**Screening of films that contain scandium by ionisation energy**

The task is to find which of 10 films that contain scandium has an ionisation energy of 3.44 eV, within 0.10 eV. The ionisation energy is calculated for one candidate at a time with PBE in SIESTA 5.4.2. The structures used here are those obtained from a relaxation with PBEsol. From previous calculations, the following values of the band gap are known for the candidates.

```
candidate          crystal structure    film  band gap (eV)
Sc2AlN3(100)                  Cmc2_1  16.0 Å           0.96
YScInN3(11-20)                  P3m1  10.0 Å           1.01
ScGaN2(11-20)                   P3m1   6.7 Å           2.11
ScGaHgO4(11-20)                  R3m   5.0 Å           2.47
La2ScAlO6(11-20)                 R-3  11.1 Å           3.80
Sc2InN3(10-10)                 P-3m1  11.2 Å           0.38
Sc2GaInO6(10-10)               P-3m1   5.8 Å           1.41
ScTaO4(001)                     C2/m  19.5 Å           3.41
Y2ScInN4(010)                   C2/m   8.4 Å           0.45
ScAl2Ga3N6(10-10)               P31m   9.7 Å           2.37
```

The choice is guided by a trend seen in earlier results for films that contain scandium: where the band gap is larger, the ionisation energy is mostly higher as well.

First, ScTaO4(001) was calculated, giving 6.58 eV. As the value is too high, the search moved to a smaller band gap, choosing YScInN3(11-20) (1.01 eV). The calculation gave 3.40 eV. The result matches the target of 3.44 eV, so this is the crystal that was looked for. The search took two runs.